This search targets a lattice parameter a of 5.232 Å (within 0.006 Å) for SrHfAl2O6 (R32) by varying the pressure. All runs use r2SCAN in VASP 6.6.1. The settings available to me were 0, 4, 8 and 16 GPa, and I have no results in between.

At 0 GPa, the first calculation yields 5.250 Å. At this point my result was too high. It is known that pressure usually shortens the lattice parameters, so the next setting I chose was 8 GPa, and it yielded 5.194 Å. From a linear estimate based on the last two runs, I expect the target near 2.6 GPa. I run the closest available setting, 4 GPa, and obtain 5.221 Å. I could not find a setting that reaches 5.232 Å within the tolerance. The neighbouring settings 0 GPa and 4 GPa bracket the target, yet both miss it. I report 4 GPa as the closest, at 5.221 Å, and a straight line between the two results crosses the target at roughly 2.5 GPa.